Finding the share of S replaced by O that gives BeS (zinc blende) a desired mean nearest-neighbour distance

The question here is at which share of S replaced by O the mean nearest-neighbour distance of BeS (zinc blende) reaches 1.760 Å, within 0.020 Å. Calculations with r2SCAN in the unnamed code are used to answer it. Calculations are available only at the following settings: 0, 25, 75 and 100 %.

The first run, at 0 %, gives 2.108 Å.

Starting at the limit of the range, the first run gave too high a value. The remaining settings all lie on one side of it. Of these, 25 % comes next. Its run gives 1.883 Å.

The last step went the right way but not far enough, so we go on to 75 %, which gives 1.752 Å.

This is close enough to 1.760 Å to end the search, which took three runs in total.

If exactly 1.760 Å is wanted, interpolation between the runs suggests about 71.9 %.